Finding the strain along [100] under uniaxial stress that gives YScIn2N4 (Pmm2) a chosen band gap

What strain along [100] under uniaxial stress gives YScIn2N4 (Pmm2) a band gap of 1.311 eV, within 0.008 eV? optB86b-vdW calculations in VASP 6.6.1 provide the answer. The choice is limited to -0.8, 0, +0.8 and +1.6 %, since runs are possible only there.

Starting at 0 %, the value is 1.365 eV. A second run is needed to find the direction, as the value is too high. At +0.8 % it gives 1.331 eV. A linear estimate from the last two runs puts the target near +1.27 %. The closest available setting is +1.6 %, which gives 1.289 eV. The search ends without a match. Settings +0.8 % and +1.6 % are neighbours whose results enclose 1.311 eV, yet both miss the tolerance. The best available is +0.8 % (1.331 eV), and interpolating between the two gives about +1.18 %.